The aim is to find, among 11 crystals of four elements, a crystal whose shear modulus is 20.84 GPa to within 5.00 GPa. Each candidate is calculated in turn with PET-OMAD-S using UPET 0.3.1. From earlier calculations, the mean nearest-neighbour distance of each candidate is already known:

<table>
<tr><th>candidate</th><th>mean nearest-neighbour distance (Å)</th></tr>
<tr><td>Lu3ScAu4Sn4 (P-43m)</td><td>2.82</td></tr>
<tr><td>Zr3Hf5C2N6 (Pm)</td><td>2.25</td></tr>
<tr><td>Ca4Ag2PbBi (R-3m)</td><td>3.19</td></tr>
<tr><td>TaNb4VN6 (Amm2)</td><td>2.15</td></tr>
<tr><td>Al2InAuP4 (Pmm2)</td><td>2.38</td></tr>
<tr><td>BaMgAgGe2 (I-4m2)</td><td>2.80</td></tr>
<tr><td>AlGa3In2P6 (Cm)</td><td>2.39</td></tr>
<tr><td>Mg2CdAsCl3 (P4/mmm)</td><td>2.62</td></tr>
<tr><td>Al3CoNiRu (P4mm)</td><td>2.49</td></tr>
<tr><td>AlGa2InP4 (P-42m)</td><td>2.39</td></tr>
<tr><td>ScGaIn2N4 (R-3m)</td><td>2.23</td></tr>
</table>

Among crystals of four elements, earlier results indicate that a larger mean nearest-neighbour distance usually goes with a lower shear modulus. That trend is used to guide the search.

The first candidate is ScGaIn2N4, and its shear modulus comes out at 95.25 GPa. As the result lies above the target, the search continues with Mg2CdAsCl3, where the mean nearest-neighbour distance is larger at 2.62 Å, and obtains 29.67 GPa. That is too high, so the next candidate should have a mean nearest-neighbour distance that is larger: BaMgAgGe2, with 2.80 Å. It gives 36.02 GPa. This is a step away from the target for BaMgAgGe2, which the rule of thumb did not predict, so the mean nearest-neighbour distance is not the whole story. The search continues with the remaining candidates. As the result lies above the target, the search continues with Lu3ScAu4Sn4, where the mean nearest-neighbour distance is larger at 2.82 Å, and obtains 40.20 GPa. For Lu3ScAu4Sn4 the value went the wrong way despite the rule of thumb, which shows that the mean nearest-neighbour distance alone does not decide the outcome. Even so, the search goes on. Being too high, this calls for a candidate with a mean nearest-neighbour distance that is larger. Ca4Ag2PbBi, at 3.19 Å, gives 21.17 GPa. Since this meets the target value 20.84 GPa, the search is finished.